At what strain along [010] under uniaxial stress does the density of ZrTiSe4 (P2/m) reach 5.385 g/cm³, to within 0.005 g/cm³? We answer this with calculations using r2SCAN+D3(BJ) in VASP 6.6.1. The setting cannot be varied freely here, because results can be obtained at -3, -2, -1 and 0 % and at no other values.

We begin at 0 % and obtain 5.320 g/cm³.

So far the value is too low. Since stretching a crystal usually lowers its density, the next setting should lie on the side that corrects this, and we therefore try -1 %, which gives 5.352 g/cm³.

If the last two results are joined by a straight line, the target falls at about -2.0 %. We calculate at -2 %, the available setting nearest to it, and get 5.385 g/cm³.

The result is within the tolerance of the target, so we stop here, having made three runs.